**Identification of a crystal with a target gap between filled and empty levels among tellurium-doped crystals**

Which of 10 tellurium-doped crystals has a gap between filled and empty levels of 0.71 eV, within 0.03 eV, was determined by calculating the gap between filled and empty levels of the candidates one by one with rev-vdW-DF2 in VASP. Values of the change in volume per atom are available from earlier calculations for all candidates and are collected in the following table.

| candidate | crystal structure | defect | change in volume (%) |
|---|---|---|---|
| Ga3InSe4 | P3m1 | Te-doped, cell of 32 atoms | 1.47 |
| As5P | Aem2 | Te-doped, cell of 36 atoms | 0.74 |
| CrWSe4 | P-6m2 | Te-doped, cell of 24 atoms | 1.67 |
| GeS | Pnma | Te-doped, cell of 32 atoms | 2.79 |
| W3MoSe8 | P-6m2 | Te-doped, cell of 36 atoms | 1.04 |
| InI | Cmcm | Te-doped, cell of 24 atoms | -3.37 |
| HgSe | P3_221 | Te-doped, cell of 24 atoms | 1.65 |
| Mo2SeS3 | P2_1/m | Te-doped, cell of 24 atoms | 2.05 |
| GeSnSe2 | Pmn2_1 | Te-doped, cell of 32 atoms | 1.36 |
| SbI3 | R-3 | Te-doped, cell of 32 atoms | -1.01 |

Candidates were selected with the help of earlier results for tellurium-doped crystals, which show that a larger change in volume per atom mostly coincides with a larger gap between filled and empty levels.

The first candidate was Te-doped InI, for which a gap between filled and empty levels of 0.00 eV was obtained.

Since the value fell short of the target, Te-doped As5P, with a larger change in volume per atom of 0.74 %, was calculated next, yielding 0.00 eV.

This result is too low, so a crystal with a larger change in volume per atom was chosen next: Te-doped GeS, whose change in volume per atom is 2.79 %. It gave 1.06 eV.

According to a linear estimate, the target corresponded to a change in volume per atom of about 2.11 %. The next candidate was Te-doped Mo2SeS3 (2.05 %), which gave 0.70 eV.

This crystal is therefore the one that was sought, and the search was ended.